The question here is which strain along [001] under uniaxial stress gives SiO2 (Pna2_1) a minimum direct gap of 5.712 eV, within 0.004 eV. It is answered by a series of PBE calculations in VASP. Calculations are available only at the settings -2.25, -1.5, -0.75 and 0 %.

At 0 %, the first calculation yields 5.623 eV. The result of the first run, made at an end of the range, is too low. Only settings on one side are left, and -1.5 % comes next, giving 5.687 eV.

From the last two runs, a linear estimate puts the target at roughly -2.09 %. At -2.25 %, the nearest setting available, the result is 5.709 eV. Since this value is within the tolerance of the target value, no further runs are needed.